## Adjusting biaxial strain in the (0001) plane to reach a target band gap for AlGaIn2O6 (P-6m2)

The aim is to find the biaxial strain in the (0001) plane at which the band gap of AlGaIn2O6 (P-6m2) reaches 1.47 eV, within 0.01 eV. This is determined with PBE+D3(BJ) calculations in SIESTA. Runs are available at 0, +1.2, +2.4 and +3.6 % and at no intermediate or further settings.

The first calculation is done at 0 % and gives 1.57 eV. With the first run at the edge of the range giving too high a value, the search could only move in one direction. +2.4 % was therefore used next and gave 1.38 eV. A linear estimate from the last two results gives about +1.3 %. The closest setting that can be used is +1.2 %, and it gives 1.47 eV. This is sufficiently close to the target of 1.47 eV, so the search ends after three runs.